# Screening crystals of four elements for a given effective electron mass

Problem: which of 10 crystals of four elements has an effective electron mass of 0.31 mₑ within 0.04 mₑ? The effective electron mass is calculated one candidate at a time with mBJ in VASP. Before the calculations reported here, each structure was relaxed using PBEsol. Values of band gap for the candidates, from earlier calculations:

| candidate | structure | band gap (eV) |
|---|---|---|
| BeGeAsP | I2_12_12_1 | 1.291 |
| Lu2GaInO6 | P-3m1 | 2.830 |
| ZnSi2GeO6 | R3 | 5.300 |
| BaSrTi2O6 | Imm2 | 2.917 |
| HfTiSn2O8 | I-42m | 3.707 |
| KTi2BiO6 | P4/mmm | 2.857 |
| TiCdH2O4 | Pm | 3.476 |
| Al3Ga2BAs6 | P31m | 1.415 |
| In2Cu2SeS3 | C2 | 0.641 |
| Si2SnCO8 | Imm2 | 3.869 |

The choice is guided by earlier results for crystals of four elements, in which a larger band gap was mostly accompanied by a larger effective electron mass.

Starting with KTi2BiO6, the calculated effective electron mass is 0.92 mₑ. The result exceeds the target. The next candidate has a smaller band gap: Al3Ga2BAs6 (1.415 eV), giving 0.14 mₑ. Since the value lies below the target, Lu2GaInO6 is chosen for its larger band gap of 2.830 eV. It yields 0.39 mₑ. Outcome after three runs: no match. Expected range of band gap, from the results and the search rule: 1.415 eV to 2.830 eV. Untried candidates in this range: none. Closest result: Lu2GaInO6, at 0.39 mₑ.